### Sifting through gold-doped crystals for a given change in volume per atom

Among 12 gold-doped crystals, the aim is one with a change in volume per atom of 1.89 %, give or take 0.20 %. The change in volume per atom is calculated with r2SCAN in VASP 6.6.1 for one candidate after another. For every candidate, the distance to the site's neighbours is known from previous calculations:

\begin{tabular}{lrrr}
\hline
candidate & crystal structure & defect & mean distance to neighbours (Å) \\
\hline
Ga5Pd & I4/mcm & Au-doped, cell of 24 atoms & 2.7259 \\
CdAs2 & I4\_122 & Au-doped, cell of 24 atoms & 2.6078 \\
Li2GaRh & F-43m & Au-doped, cell of 32 atoms & 2.6507 \\
CoNiSi4 & P4/mmm & Au-doped, cell of 24 atoms & 2.4845 \\
Cd2HgS3 & I-4m2 & Au-doped, cell of 30 atoms & 2.4780 \\
Sn2Pb4Te5Se & P3m1 & Au-doped, cell of 36 atoms & 3.1285 \\
MnAl2O4 & spinel & Au-doped, cell of 28 atoms & 2.1409 \\
Cr3Rh & Pm-3n & Au-doped, cell of 32 atoms & 2.6397 \\
TiPd2 & I4/mmm & Au-doped, cell of 27 atoms & 2.9189 \\
Al2CuO4 & spinel & Au-doped, cell of 28 atoms & 2.1021 \\
Ba2CuHgO4 & P4/mmm & Au-doped, cell of 32 atoms & 2.0397 \\
PdSe2 & Pa-3 & Au-doped, cell of 24 atoms & 2.7302 \\
\hline
\end{tabular}

Previous results offer a hint for gold-doped crystals: where the distance to the site's neighbours is larger, the change in volume per atom is mostly smaller.

1. First up is Au-doped Al2CuO4, with a result of 3.58 %.
2. Since the value is above the target, Au-doped Cd2HgS3 follows, its distance to the site's neighbours of 2.4780 Å being larger. It returns -1.06 %.
3. The last two points suggest, along a straight line, a distance to the site's neighbours near 2.2390 Å. Among those left, Au-doped MnAl2O4 is closest at 2.1409 Å, and its result is 1.86 %.

This crystal fits, and the search ends here.